Tuning the density of Ga2PN (P3m1) by biaxial strain in the (0001) plane

Sought: the biaxial strain in the (0001) plane that gives Ga2PN (P3m1) a density of 4.935 g/cm³ ± 0.020 g/cm³. Method: PBE+D4. Program: VASP 6.6.1. Calculations are available only at -4.5, -3, -1.5 and 0 %.

The search begins at −1.5 % with a result of 5.041 g/cm³. The result is too high. The next setting, 0 %, was taken on the side indicated by the fact that stretching a crystal usually lowers its density. It gave 4.926 g/cm³. The deviation from the target 4.935 g/cm³ is within the tolerance, so the search stops here.